**Which biaxial strain in the (001) plane gives NbW2Mo (Pmmm) the wanted volume per atom**

At which biaxial strain in the (001) plane does the volume per atom of NbW2Mo (Pmmm) reach 16.434 Å³, within 0.010 Å³? We answer this with PET-OMat-S calculations in UPET. The available runs cover -1.5, -1, -0.5 and 0 % and no other settings.

Starting at 0 %, the calculation gives 16.522 Å³. The current result is too high, and stretching a crystal usually gives it more volume. The next run therefore uses -1 % and yields 16.353 Å³. The last two runs, joined by a straight line, point to roughly -0.52 %. At -0.5 %, the nearest available setting, the result is 16.437 Å³. This value falls within the tolerance, and the search concludes.